### How the Drude plasma energy of Ta (bcc) responds to biaxial strain in the (001) plane

We seek the biaxial strain in the (001) plane for which the Drude plasma energy of Ta (bcc) equals 8.6 eV within 0.1 eV. The calculations are done with optB88-vdW using SIESTA. Runs were possible only at the settings 0, +1, +2 and +3 %.

At 0 %, the calculation yields 9.0 eV. Since the first setting lies at one end of the range, a result that is too high leaves only one side open. The search moves to +1 %. This run gives 8.9 eV. The last step went the right way but not far enough. The next run is at +3 %, further on. It gives 8.6 eV. The result is within the tolerance. No further runs are needed.